**Screening of crystals of three elements for band gap**

Which of 11 crystals of three elements has a band gap of 0.87 eV, within 0.20 eV? To answer this, the band gap is calculated for one candidate at a time with HSE06 in VASP. For the relaxation of the structures, which was done first, r2SCAN was used.

Known values of the mean atomic mass for all candidates appear in the table below.

```
candidate          mean atomic mass (u)
RuPbO3 (P6_3/mmc)                    71
HfGeO4 (R-3m)                        53
SnPb4Te5 (R-3m)                     159
Zn3HgSe4 (Cm)                        89
HfZnO3 (R-3)                         58
Ga4Bi3Sb (P-43m)                    128
CaCo2O4 (Pnma)                       32
Ta3MoC4 (Pm-3m)                      86
In12FeOs3 (Amm2)                    125
Zn2TeS (P3m1)                        73
SiGeO4 (Cmmm)                        27
```

For crystals of three elements, earlier results indicate that the band gap is mostly smaller where the mean atomic mass is higher. This trend guides the choice.

As a starting point, Zn3HgSe4 is calculated, giving a band gap of 1.51 eV. A higher mean atomic mass is needed after this high result, and In12FeOs3, at 125 u, is calculated next, giving 0.75 eV. This crystal is therefore the one sought, and the search ends.